# Finding the biaxial strain in the (110) plane that gives Na2O (antifluorite) a chosen band gap

In this search, the setting that changes is the biaxial strain in the (110) plane, and the goal is a band gap of 1.820 eV for Na2O (antifluorite), within 0.008 eV. All runs use PBE in SIESTA 5.4.2. Only the following settings can be computed: 0, +0.8, +1.6 and +2.4 %.

A first calculation at +2.4 % yields 1.647 eV. The first run already used a setting at one end of the available range, and its result came out too low. That leaves only settings on one side to try, so the next run uses +1.6 %. It gives 1.704 eV. The last two points, joined by a straight line, suggest about -0.03 %. So the next run is at 0 %, the nearest setting, with a result of 1.817 eV. This is close enough to the target of 1.820 eV, so the search stops after three runs.